For MnCoW2O8 (P2), at which strain along [001] under uniaxial stress does the volume per atom come to 10.758 Å³ within 0.004 Å³? This is settled by PBEsol calculations in VASP 6.6.1. Runs can only be done at -2.25, -1.5, -0.75 and 0 %. Nothing in between is available.

First run at 0 %: 10.815 Å³.
Current result too high. Physically, stretching a crystal usually gives it more volume. That points towards -0.75 %, which returns 10.785 Å³.
By a linear estimate the target sits at about -1.43 %, so the next run is at the nearest available setting, -1.5 %. Result: 10.755 Å³.
Inside the tolerance, so no further runs are needed. Three runs in all.